We are looking among 10 crystals of space group R-3c for one with a band gap of 1.206 eV, give or take 0.200 eV. Each candidate is calculated separately with G0W0@PBEsol in VASP. The atoms sit where a prior PBE relaxation put them.

For all candidates the mean atomic mass is known in advance:

```
candidate  mean atomic mass (u)
WO3                       57.96
LaAlO3                    42.78
MgCO3                     16.86
AlF3                      20.99
TeO3                      43.90
Ga2O3                     37.49
Al2O3                     20.39
CdSiO3                    37.70
CdCO3                     34.48
GaF3                      31.68
```

The choice follows a trend seen for crystals of space group R-3c. Earlier results show that a higher mean atomic mass mostly comes with a smaller band gap.

For GaF3, the first candidate, the band gap is 8.492 eV. Since that is too high, we choose WO3, with a higher mean atomic mass of 57.96 u, and obtain 1.137 eV. The search stops with this crystal, since it is the one we were looking for.